Adjusting thickness of a film with (110) faces to reach a target ionisation energy in GaCuSe2 (I-42d)

Target for this search: an ionisation energy of 5.235 eV for GaCuSe2 (I-42d), within 0.010 eV, set by choosing the thickness of a film with (110) faces. The runs are done with r2SCAN in the unnamed code. As input, the calculations used structures previously relaxed with PBEsol. Runs are possible only at the following settings: 5.9, 9.8, 13.8 and 17.7 Å.

At 17.7 Å, the first result is 5.204 eV. Too low at the extreme setting means the remaining settings are all on one side. The next run uses 9.8 Å and returns 5.309 eV. The target lies between the results at 9.8 Å and 17.7 Å, so the next run is at 13.8 Å, in between. It gives 5.236 eV. Here the result falls within the tolerance around the target 5.235 eV, and the search ends.